Let's find a crystal among 11 crystals of four elements whose longitudinal speed of sound is 5.4 km/s, within 0.1 km/s. We run UPET with PET-OMAD-S on one candidate at a time. Each candidate's mean nearest-neighbour distance is already known from earlier calculations, and the table collects them:

```
candidate    structure  mean nearest-neighbour distance (Å)
Ba2CaBiN        P4/mmm                                 2.82
Cd6Te3Se2S          Pm                                 2.64
Hf2Ru3MoSi3       Amm2                                 2.51
MgGeTeSe        P4/mmm                                 2.84
AlIn4BAs6         P3m1                                 2.47
NbMo2CN2          P3m1                                 2.16
YCuAsP          P4/nmm                                 2.58
NbW2Si4Ge2        C2/m                                 2.61
Ta12Si2GeSn       Fm-3                                 2.62
MgAg2SnS4        I-42m                                 2.45
Sc6AlInN8        P-42m                                 2.04
```

Earlier results give a useful rule for crystals of four elements: where the mean nearest-neighbour distance is larger, the longitudinal speed of sound is mostly lower. We let this guide the choice.

We begin with Ba2CaBiN. The calculation gives 3.7 km/s. With the value below the target, Hf2Ru3MoSi3 is tried next for its smaller mean nearest-neighbour distance of 2.51 Å. The result is 5.8 km/s. A straight line through the last two results puts the target at a mean nearest-neighbour distance of about 2.57 Å. Of the crystals left, YCuAsP comes closest with 2.58 Å, and it gives 5.4 km/s. So this crystal is the one we wanted, and we are done.